There are 12 crystals that contain indium to choose from. The aim is a shear modulus of 44.56 GPa, within 3.00 GPa. Candidates are calculated one after the other with PBEsol in the unnamed code. The table below gives the formation energy for each candidate. These values come from earlier calculations.

| candidate | formation energy (eV/atom) |
|---|---|
| In6AsP5 (P3m1) | -0.2023 |
| GaIn3As4 (Amm2) | -0.2056 |
| GaInP2 (P-4m2) | -0.2855 |
| Al3Ga2InAs5P (Cm) | -0.3527 |
| AlIn4N5 (R3m) | -0.2100 |
| YScInN3 (P3m1) | -1.2090 |
| Al3GaInP5 (R3m) | -0.4509 |
| YSc3Al4In4N12 (P3m1) | -0.9328 |
| AlGa2In3As2P4 (Cm) | -0.2883 |
| ScInN2 (Pmn2_1) | -0.8422 |
| GaIn2Sb3 (I-4m2) | -0.0774 |
| In3AsP2 (P-4m2) | -0.1982 |

We use a rule from earlier results for crystals that contain indium. In these crystals, the shear modulus mostly falls as the formation energy rises. So a higher formation energy points to a lower shear modulus. The first candidate is GaIn2Sb3. Its shear modulus comes out at 22.89 GPa. The value lies below the target. So the next candidate should have a lower formation energy. We take Al3Ga2InAs5P, whose formation energy is -0.3527 eV/atom. The result is 37.71 GPa. The last two results define a straight line. That line reaches the target at a formation energy of about -0.4799 eV/atom. Of the candidates left, Al3GaInP5 is nearest (-0.4509 eV/atom). It yields 43.49 GPa. This is within the tolerance of the target. This crystal is the one we were looking for.